Which of 10 crystals that contain ruthenium has a density of states near the Fermi level of 1.393 states/eV per atom, within 0.040 states/eV per atom? To answer this, I calculated the density of states near the Fermi level of one candidate after another with LDA in SIESTA. All calculations used structures that had previously been relaxed with PBE.

Each candidate's mean atomic mass is known in advance, as shown in the table below.

| candidate | structure | mean atomic mass (u) |
|---|---|---|
| Sr2HfRuO6 | C2/m | 55 |
| TiTaRu2 | P4/mmm | 108 |
| RhRu3 | R-3m | 102 |
| SrCaRu2O6 | I-42m | 43 |
| FeRu | Cmmm | 78 |
| NiPd2RuGe2 | P-4m2 | 86 |
| NiRu3 | Cmc2_1 | 90 |
| RuMo | P4/mmm | 99 |
| Sr2RuSnO6 | C2/m | 49 |
| Pt2Ru3 | P-3m1 | 139 |

Among crystals that contain ruthenium, a higher mean atomic mass has mostly gone with a higher density of states near the Fermi level in earlier results, and I chose candidates accordingly.

The density of states near the Fermi level of RuMo, the first candidate, is 1.096 states/eV per atom.

The value is below the target. Moving to a higher mean atomic mass, I calculated Pt2Ru3, whose mean atomic mass is 139 u, and found 1.401 states/eV per atom.

This crystal is therefore the one I was looking for.